Screening crystals of space group P31m for their bulk modulus

Using PBE in the unnamed plane-wave code, we calculate the bulk modulus of 9 crystals of space group P31m one by one until a value of 177 GPa, within 5 GPa, is found.

The table below lists the volume per atom of each candidate, as known from earlier calculations.

| candidate | volume per atom (Å³) |
|---|---|
| In6As3P2N | 25.8 |
| Al5InN6 | 11.4 |
| Zn6Te2SeS3 | 23.7 |
| Zr3HfNb2C3N3 | 12.0 |
| GaIn5As3P3 | 27.0 |
| Ga6P5N | 19.0 |
| MgZn3Cd2O6 | 13.7 |
| AlIn5N6 | 15.0 |
| In6Sb3AsP2 | 31.8 |

For crystals of space group P31m, earlier results indicate that the bulk modulus is mostly lower where the volume per atom is larger. The choice of candidates follows this trend. For GaIn5As3P3, the first candidate, the calculation yields 55 GPa. To raise the value, the next candidate is MgZn3Cd2O6, with a smaller volume per atom, namely 13.7 Å³. Its result is 111 GPa. The result lies below the target, and we therefore turn to a crystal with a smaller volume per atom: Al5InN6, whose volume per atom is 11.4 Å³. It gives 180 GPa. This is close enough to the target of 177 GPa, so this is the crystal we set out to find.